Tuning the volume per atom of MoSi2 (I4/mmm) by changing the biaxial strain in the (110) plane

Our goal was a volume per atom of 13.23 Å³, within 0.03 Å³, for MoSi2 (I4/mmm). The question was which biaxial strain in the (110) plane gave this, and we found out by calculation with PBE in Quantum ESPRESSO. We could only run calculations at -1.5, -0.75, 0, +0.75 and +1.5 %, so we limited the search to these settings.

We began with a run at 0 %, which gave 13.56 Å³. We were too high at this stage. Since stretching a crystal usually gives it more volume, we moved to -0.75 %, on the side that should correct this. That run gave 13.39 Å³.

From the last two points, a straight line gave about -1.46 % for the target. The nearest available setting was -1.5 %. It gave 13.23 Å³. The value lay within the tolerance, and the search was complete after three runs.